## Matching a wanted maximum atomic spin moment among films that contain cobalt

We have 13 films that contain cobalt and want one with a maximum atomic spin moment of 1.64 μB, give or take 0.06 μB. Each candidate gets its own PW91 calculation in SIESTA. The structures come from an earlier relaxation with PBEsol.

From earlier calculations, the density of states near the Fermi level of each candidate is known. The values are as follows.

```
candidate	crystal structure	film	DOS within 0.2 eV of the Fermi level (states/eV per atom)
FeCoNi2(110)	Pmmm	4.0 Å	1.006
Co6Pd(100)	C2/m	11.7 Å	1.153
Fe2CoRh(110)	P4/mmm	6.1 Å	0.677
MnCoNi2B2(110)	Fmm2	7.2 Å	0.721
Mn2CoNi(110)	P4/mmm	4.0 Å	1.168
Fe3Co(110)	P4/mmm	7.9 Å	0.743
FeCoPd(0001)	–	12 Å, Pd at the surface	0.798
CoNiPt2(110)	Pmmm	4.3 Å	1.504
TiMnCo2(110)	–	8 Å, Mn at the surface	0.780
InCo3Ni3Pd2(11-20)	–	8 Å, In at the surface	1.218
FeCo2(0001)	–	12 Å, Co at the surface	1.192
CoIr2(0001)	CdI2 type	12.7 Å	1.298
FeCoIr(0001)	–	12 Å, Ir at the surface	1.212
```

For films that contain cobalt, earlier results link the two properties in opposite directions: where the density of states near the Fermi level is higher, the maximum atomic spin moment is mostly smaller. That pattern steers the search.

1. FeCoPd(0001) goes first, with a maximum atomic spin moment of 2.69 μB.
2. To bring the value down, we try InCo3Ni3Pd2(11-20), with a density of states near the Fermi level of 1.218 states/eV per atom, which is higher. It returns 1.90 μB.
3. The last two results, joined by a straight line, suggest a density of states near the Fermi level of about 1.356 states/eV per atom. Among those left, CoIr2(0001) (1.298 states/eV per atom) fits best. Its result is 1.62 μB.

After three runs, CoIr2(0001) delivers 1.62 μB and meets the target.